The biaxial strain in the (111) plane at which the volume per atom of AlRu (CsCl type) attains 13.30 Å³, to within 0.03 Å³, is to be determined. For this purpose, calculations are carried out with PBEsol using VASP 6.6.1. The settings open to calculation are restricted to -1.5, -0.75, 0, +0.75 and +1.5 %.

A value of 13.18 Å³ results from the first run, at 0 %.

Because the current result is too low and stretching a crystal usually gives it more volume, the search proceeds to +0.75 %. The value found there is 13.31 Å³.

This value lies within the tolerance of the target, so the search is concluded after two runs.

The setting at which exactly 13.30 Å³ would be reached is estimated by interpolation between the runs as about +0.692 %.